This section searches 10 crystals of the WC type for one with a maximum zone-centre phonon frequency without LO shift of 215 cm⁻¹. A deviation of 10 cm⁻¹ is allowed. Each candidate is calculated separately with SevenNet-0 in SevenNet 0.13.0.

For all candidates, the mean atomic mass is already available. The following table lists it.

\begin{tabular}{lr}
\hline
candidate & mean atomic mass (u) \\
\hline
NbN & 53.5 \\
NiPd & 82.6 \\
WC & 97.9 \\
HfSe & 128.7 \\
CoRh & 80.9 \\
TiAl & 37.4 \\
CoCu & 61.2 \\
HfTe & 153.0 \\
MoN & 55.0 \\
HfS & 105.3 \\
\hline
\end{tabular}

Among crystals of the WC type, a higher mean atomic mass mostly goes with a lower maximum zone-centre phonon frequency without LO shift. This is known from earlier results. It helps us choose the next candidate. The search begins with WC. Its maximum zone-centre phonon frequency without LO shift is 467 cm⁻¹. Since the value is too high, the search moves to a higher mean atomic mass. The next candidate is HfTe, with 153.0 u. It gives 169 cm⁻¹. Since the value is too low, the search moves to a lower mean atomic mass. The next candidate is HfSe, with 128.7 u. It gives 192 cm⁻¹. From the last two results, a straight line points to a mean atomic mass near 104.4 u. Among those left, HfS has the closest value, 105.3 u. The calculation gives 211 cm⁻¹. The result lies within the tolerance. This crystal is the answer, found after four runs.